Here the task is to find, among 9 crystals that contain gallium, a crystal with a band gap of 1.7 eV, within 0.1 eV. The band gap is calculated in SIESTA 5.4.2 with revPBE, candidate by candidate. All structures used here had first been relaxed with PBE. The following table gives the known mean atomic mass of every candidate.

| candidate | structure | mean atomic mass (u) |
|---|---|---|
| Sc2GaBBi4 | P3m1 | 125.80 |
| Ga2O3 | R-3c | 37.49 |
| Al2GaAs3 | I-4m2 | 58.08 |
| Al2GaBBi4 | P3m1 | 121.30 |
| AlGaIn4Sb6 | P3m1 | 107.21 |
| Sc2GaIn2N5 | R3m | 45.93 |
| GaAlP2 | R3m | 39.66 |
| Ga8Sb3As2P3 | P3m1 | 72.86 |
| LiGaSe2 | Ama2 | 58.65 |

Since earlier results for crystals that contain gallium mostly pair a higher mean atomic mass with a smaller band gap, the candidates are chosen accordingly.

First, LiGaSe2 is calculated. Its band gap comes out as 0.5 eV.

To raise the value, a crystal with a lower mean atomic mass is needed. GaAlP2, with 39.66 u, gives 1.7 eV.

The result agrees with 1.7 eV within the tolerance, which identifies this crystal as the one sought.